## Selection from crystals that contain indium on the basis of band gap

For a set of 12 crystals that contain indium, a candidate with a band gap of 0.8 eV, within 0.1 eV, was sought. The calculations were performed with the unnamed code and r2SCAN+D3(BJ)-ATM, one candidate at a time. The structures used here were obtained from a preceding relaxation with PBEsol.

The following table gives the known mean atomic mass for each candidate.

```
candidate    structure  mean atomic mass (u)
Sc2InN3         P2_1/m                  41.1
YScGaInN4          R3m                  46.8
AlGa2In2As5        R3m                  77.1
YScGaInN4         R-3m                  46.8
GaInSb2             Cm                 107.0
Sc4AlInN6           Pm                  33.8
AlIn4Sb2P3          Cm                  82.3
GaInN2              Cm                  53.1
ScInSiGeO7          P1                  33.9
Sc3InN4           R-3m                  38.2
ScInN2              Cm                  46.9
TaInN2            P3m1                  80.9
```

Candidates were selected with the help of earlier results for crystals that contain indium, which show that a higher mean atomic mass mostly coincides with a smaller band gap.

A value of 0.4 eV was obtained for the first candidate, AlGa2In2As5. This result is too low, so a crystal with a lower mean atomic mass was chosen next: GaInN2, whose mean atomic mass is 53.1 u. It gave 0.8 eV. This crystal matches the target of 0.8 eV within the tolerance and was accordingly taken as the result of the search.